### Finding the biaxial strain in the (100) plane that gives KTiSeO (Pmm2) a wanted strain normal to the plane

The task: find the biaxial strain in the (100) plane at which KTiSeO (Pmm2) has a strain normal to the plane of 1.02 %, to within 0.08 %. Each run is a PBEsol calculation in VASP. The choice is limited to -1.5, -0.75, +0.75 and +1.5 %, the only settings at which runs can be made.

Start with +1.5 %: the result is -0.65 %. Because a crystal that is stretched in a plane usually gets thinner across it, a value that is too low points to +0.75 %. That run gives -0.35 %. The result moved toward the target but did not reach it. Going further, to -0.75 %, gives 0.43 %. A straight line through the last two runs reaches the target at about -1.88 %. The nearest available setting is -1.5 %, which gives 0.98 %. This meets the target within the tolerance, and the search ends.